This search addresses the share of As replaced by Sb at which AlGa3In2As6 (Cm) attains a volume per atom of 30.72 Å³ (tolerance 0.30 Å³), using the unnamed plane-wave code at the PBEsol level. Calculations were restricted to 0, 16.7, 66.7, 83.3 and 100 %.

The first run, at 16.7 %, gives 25.42 Å³. Since the value is too low and its dependence on the setting is not yet known, a run at 0 % is added, giving 24.44 Å³. Since the previous step increased the deviation, a run on the opposite side, at 66.7 %, is performed and gives 28.45 Å³.

The last step went in the right direction but not far enough, so 83.3 % is tried next, giving 29.51 Å³. The change was in the correct direction yet insufficient. A run further along, at 100 %, yields 30.60 Å³. The tolerance is therefore satisfied, and the search was completed after five runs.